Target: a strain normal to the plane of -0.7 % for MgZnSe2 (P3m1), within 0.1 %. Variable: biaxial strain in the (0001) plane. Method: PBEsol+D3(BJ) in SIESTA 5.4.2. The available settings are restricted to -1.6, -0.8, +0.8 and +1.6 %.

Run 1 is made at -0.8 %. Result: 0.6 %. +1.6 % is chosen next because the value so far is too high and a crystal that is stretched in a plane usually gets thinner across it. It gives -1.4 %.

A straight line through the last two runs reaches the target at about +0.76 %. The nearest available setting is +0.8 %, which gives -0.7 %. This meets the target of -0.7 % within the tolerance, and the search is complete after three runs.